Picking one of the crystals that contain tin by its minimum direct gap

Goal: find, among 10 crystals that contain tin, one with a minimum direct gap of 1.77 eV (±0.04 eV). Each candidate is calculated in turn with GLLB-SC in GPAW. Geometries come from an earlier relaxation with PBE+D3(BJ). Known mean atomic mass of each candidate:

```
candidate         mean atomic mass (u)
Zr3SnSe7S (P3m1)                  81.4
SnNCl (P3m1)                      56.1
SnO2 (CdI2 type)                  50.2
SnSeS (P-3m1)                     76.6
Sn4Se3S5 (Pm)                     72.7
TiSn4S10 (P-3m1)                  56.2
HfSnSe4 (P-3m1)                  102.2
SnS2 (P6_3mc)                     60.9
HfSn3SeS7 (P3m1)                  69.8
PtSnSe2S2 (P2/m)                  89.3
```

The choice uses a trend from earlier results for crystals that contain tin: where the mean atomic mass is higher, the minimum direct gap is mostly smaller.

1. PtSnSe2S2 goes first and gives a minimum direct gap of 0.90 eV.
2. As the value fell short of the target, HfSn3SeS7, whose mean atomic mass is lower at 69.8 u, was calculated next and gave 2.01 eV.
3. Linear estimate: the target sits at a mean atomic mass near 74.0 u. Of the remaining candidates, Sn4Se3S5 (72.7 u) is closest, giving 1.75 eV.

This crystal fits, so the search stops.